Which biaxial strain in the (0001) plane gives WMo2 (CdI2 type) the wanted density

I looked for the biaxial strain in the (0001) plane at which the density of WMo2 (CdI2 type) comes to 13.30 g/cm³, within 0.02 g/cm³, using r2SCAN in VASP. The available settings for runs are -1, -0.5, 0, +0.5 and +1 %, and no others.

At 0 %, the first run gives 13.16 g/cm³. The value so far is too low. Since stretching a crystal usually lowers its density, the next run was −0.5 %, which gave 13.24 g/cm³. A linear estimate through the last two runs gives about −0.88 %. −1 % is the nearest setting there, with 13.31 g/cm³. This lies within the tolerance of the target, which ends the search.